Thickness of a film with (010) faces needed for a target electron affinity in MgSiN2 (Pna2_1)

Target: an electron affinity of 2.03 eV for MgSiN2 (Pna2_1), within 0.01 eV. Setting varied: thickness of a film with (010) faces. Method: PBE0@PBE in GPAW. Before these calculations, all structures had been relaxed with PBEsol. Values are available at 6.5, 9.7, 12.9 and 16.2 Å. Other settings have no entries.

The search begins at 12.9 Å, with a result of 1.77 eV. This is below the target, and the direction is not yet known. The next run is at 16.2 Å and gives 1.73 eV. Going the other way, the next run is at 9.7 Å. It gives 1.85 eV. The last step helped, but not enough. Next is 6.5 Å. It gives 2.03 eV. Result: 6.5 Å, with 2.03 eV. This meets the target. The search used four runs.